**Selection among crystals of space group P3m1 by minimum optical phonon frequency**

Target: minimum optical phonon frequency = 269.2 cm⁻¹ ± 4.0 cm⁻¹. Candidates: 10 crystals of space group P3m1. Method: PBE in SIESTA, one candidate per run. Known bulk modulus of the candidates (earlier calculations):

| candidate | bulk modulus (GPa) |
|---|---|
| HfCuN2 | 183 |
| B2PN | 206 |
| Al4Sb3As | 52 |
| WMoCO | 245 |
| PdPtBiSb | 104 |
| MgSnN2 | 109 |
| MgZnO2 | 121 |
| AlIn2Bi3 | 34 |
| AlGaInSb3 | 43 |
| BaInAs | 34 |

Rule from earlier results, limited to crystals of space group P3m1: a higher bulk modulus mostly goes with a higher minimum optical phonon frequency. This rule guides the choice.

Starting with AlGaInSb3, the calculated minimum optical phonon frequency is 35.5 cm⁻¹.

Too low. Next: B2PN, with a higher bulk modulus (206 GPa). Result: 271.8 cm⁻¹.

This crystal is the one sought, and the search ends after two runs.